Among 14 crystals that contain nitrogen, a crystal is sought whose maximum zone-centre phonon frequency without LO shift is 603.26 cm⁻¹, within 10.00 cm⁻¹. Each candidate is calculated in turn with PET-OMAD-S, using UPET.

Values of mean nearest-neighbour distance from prior calculations are available for all candidates:

| candidate | structure | mean nearest-neighbour distance (Å) |
|---|---|---|
| LuYGaN3 | Imm2 | 2.222 |
| ZrTaN2 | Pmma | 2.225 |
| V3Ga3N8 | P-6 | 1.791 |
| Sc3NbN4 | Pm-3m | 2.208 |
| AlGa3P3N | R3m | 2.132 |
| Ti2NbN2 | R3m | 2.105 |
| YGa4InN6 | Cm | 1.983 |
| Ta2WN3 | P-6 | 2.068 |
| YGaBN3 | P3m1 | 1.807 |
| Ta2VN3 | P-6m2 | 2.151 |
| YScIn4N6 | Cm | 2.133 |
| Sc3In2N5 | I4/mmm | 2.232 |
| Al2Ga2SbN3 | Cm | 1.976 |
| ScAlInN3 | P-3m1 | 2.174 |

Within crystals that contain nitrogen, earlier data show that crystals with a larger mean nearest-neighbour distance mostly have a lower maximum zone-centre phonon frequency without LO shift. This is used to direct the search. For the first candidate, YGa4InN6, the maximum zone-centre phonon frequency without LO shift is found to be 692.82 cm⁻¹. Since the result is too high, Ta2WN3 is chosen next for its larger mean nearest-neighbour distance of 2.068 Å. The result is 701.68 cm⁻¹. With Ta2WN3, the value moved the wrong way, despite the guide. The mean nearest-neighbour distance does not account for everything, and further candidates are calculated. As the value is above the target, Ta2VN3 is tried next, having a larger mean nearest-neighbour distance (2.151 Å). It yields 625.26 cm⁻¹. The last two results, joined by a straight line, point to a mean nearest-neighbour distance near 2.175 Å. The closest remaining candidate, ScAlInN3 (2.174 Å), gives 683.28 cm⁻¹. The result for ScAlInN3 moved away from the target, contrary to the rule of thumb. The mean nearest-neighbour distance therefore does not decide the matter alone. The search continues. As the value is above the target, Sc3In2N5 is tried next, having a larger mean nearest-neighbour distance (2.232 Å). It yields 604.73 cm⁻¹. This lies within the tolerance of the target, and the crystal is the one looked for. The search ends after five runs.